Using LDA in GPAW 26.7.0, I searched for the strain along [110] under uniaxial stress at which ZnS (zinc blende) has a volume per atom of 18.563 Å³, to within 0.010 Å³. The available runs cover 0, +1, +2 and +3 % and nothing in between.

At 0 % the result is 18.447 Å³. With the value too low, I used what is known from physics: stretching a crystal usually gives it more volume. That pointed me to +1 %, and the run gave 18.519 Å³. Drawing a straight line through the last two results puts the target at about +1.6 %. At +2 %, the nearest setting I can use, the result is 18.588 Å³. No available setting hits the target of 18.563 Å³ within the tolerance. It lies between the results of +1 % and +2 %, which are next to each other. Of these two, +2 % comes closest, giving 18.588 Å³. By a straight line between them, the target would be reached at about +1.6 %.